Selecting a crystal with a target formation energy from crystals that contain tellurium

From 11 crystals that contain tellurium, a crystal with a formation energy of -0.22 eV/atom, within 0.04 eV/atom, was sought. Each candidate was calculated individually with SCAN+rVV10 in VASP 6.6.1. For each candidate, the volume per atom was already available from earlier calculations and is listed here.

```
candidate,structure,volume per atom (Å³)
VTe2,CdI2 type,25.505
Sb2Te5,C2/m,35.458
In2TeSe,Fmmm,30.055
SrMnTeO6,P312,13.317
TiTeS,Cm,24.060
Al3CuP2Te2,P-4m2,23.331
CdAg2SiTe4,I-42m,30.608
Te2C,rutile,35.515
Ga2Te5,I4/m,31.285
AlGaTe5,I-4,31.572
SiTe2,I-42d,33.336
```

For crystals that contain tellurium, previous results indicated that a larger volume per atom was mostly accompanied by a higher formation energy. This trend was used to choose the next candidate.

For VTe2, the first crystal calculated, the result was -0.38 eV/atom. The result was too low, so a crystal with a larger volume per atom was chosen next: In2TeSe, with a volume per atom of 30.055 Å³. It gave -0.39 eV/atom. The rule of thumb failed for In2TeSe, whose result lay further from the target. The volume per atom alone was therefore not decisive, and the search went on. Since the value fell short of the target, the next candidate had a larger volume per atom. This was Ga2Te5 (31.285 Å³), which gave -0.23 eV/atom. This matched the target of -0.22 eV/atom within the tolerance, so this crystal was the one being looked for.